Determination of the share of Si replaced by Zn that sets the distance to the site's neighbours of MnSi (P2_13)

Target: a distance to the site's neighbours of 2.643 Å for MnSi (P2_13), within 0.003 Å. Variable: share of Si replaced by Zn. Method: PET-OMat-S in UPET. Only the settings 0, 6.25, 12.5 and 25 % are accessible to the calculations.

The search starts at 0 %, which gives 2.597 Å.
Because the starting setting lies at the edge of the range and its result is too low, the remaining settings all lie on one side. Of these, 12.5 % is run next and yields 2.637 Å.
The value approached the target but did not reach it. The next setting, 25 %, lies further on and gives 2.652 Å.
No available setting meets the target. The neighbouring settings 12.5 % and 25 % give results on either side of 2.643 Å, both outside the tolerance. Closest is 12.5 %, with 2.637 Å. Linear interpolation between the two places the target at about 17.5 %.